We look for a crystal with an effective electron mass of 0.318 mₑ, within 0.010 mₑ, among 10 crystals of space group P-3m1. Candidates are calculated one at a time with revTPSS, using VASP 6.6.1.

Earlier calculations give the band gap of each candidate, as listed below.

| candidate | band gap (eV) |
|---|---|
| AlGaCu2O4 | 1.3 |
| Mg3SO2 | 0.5 |
| LaYAl2O6 | 3.4 |
| CaZn2P2 | 0.8 |
| As2O3 | 0.7 |
| LaLuAl2O6 | 3.3 |
| LaAl2BiO6 | 2.2 |
| CaZn2N2 | 0.6 |
| Mg3As2 | 1.0 |
| CaZn2As2 | 0.6 |

Since earlier results for crystals of space group P-3m1 mostly pair a larger band gap with a larger effective electron mass, the band gap of each candidate serves as a guide to its effective electron mass. We start with CaZn2N2, which gives 0.101 mₑ. That is too low. A candidate with a larger band gap is needed, so LaAl2BiO6 (2.2 eV) comes next and gives 0.437 mₑ. A linear estimate from the last two results places the target near a band gap of 1.6 eV. The closest remaining candidate is AlGaCu2O4 (1.3 eV), which gives 0.524 mₑ. Contrary to the rule of thumb, AlGaCu2O4 moved the result further from the target. This shows that the band gap is not all that matters. We continue. Since the value is too high, the next choice is As2O3, with a smaller band gap of 0.7 eV. The result is 0.283 mₑ. A straight line through the last two results puts the target at a band gap of about 0.8 eV. Of the candidates left, CaZn2P2 comes nearest, at 0.8 eV, and it gives 0.324 mₑ. With this result, the search for a crystal near 0.318 mₑ is complete.